Calculations with Stillinger-Weber in LAMMPS were run for ZnCdTeSe (Pmm2) to find the biaxial strain in the (100) plane giving a volume per atom of 27.79 Å³, within 0.04 Å³. Runs could be carried out only at -2.4, -1.6, -0.8 and 0 %.

A first run was made at 0 %. It gave 28.01 Å³. The next setting followed from physics: stretching a crystal usually gives it more volume. As the value was too high, we ran −0.8 %, which gave 27.78 Å³. With this result inside the tolerance, the search was complete after two runs.